## Exercise: a search through crystals of space group P31m that contain tin for a chosen Debye temperature

Here we search for a Debye temperature of 396 K, within 6 K, among 9 crystals of space group P31m that contain tin. Candidates are calculated one at a time with MACE-MPA-0 in MACE 0.3.16. Earlier calculations give the mean nearest-neighbour distance of each candidate, listed in the table below.

| candidate | mean nearest-neighbour distance (Å) |
|---|---|
| Si5SnC6 | 1.92 |
| Si8GeSn3 | 2.44 |
| Mg2Zn9SnO12 | 2.01 |
| Si9Ge2Sn | 2.41 |
| Si5Ge4Sn3 | 2.48 |
| SiSn5C6 | 2.07 |
| GeSn6C5 | 2.24 |
| Si9GeSn2 | 2.42 |
| SiGe8Sn3 | 2.52 |

For crystals of space group P31m that contain tin, a larger mean nearest-neighbour distance mostly goes with a lower Debye temperature, according to earlier results. This helps us decide which candidate to try.

Our first run is for Si9Ge2Sn, which gives 446 K. Since we are above the target, we move to a larger mean nearest-neighbour distance and try Si5Ge4Sn3, with a mean nearest-neighbour distance of 2.48 Å. This gives 306 K. Drawing a straight line through the last two points, we expect the target at a mean nearest-neighbour distance of about 2.44 Å. We pick Si8GeSn3, whose mean nearest-neighbour distance of 2.44 Å is nearest, and get 339 K. From a linear estimate based on the last two runs, the target should lie at a mean nearest-neighbour distance near 2.37 Å. The closest candidate left is Si9GeSn2, with 2.42 Å. Its result is 393 K. We are within the tolerance now, so the search stops here with this crystal after four runs.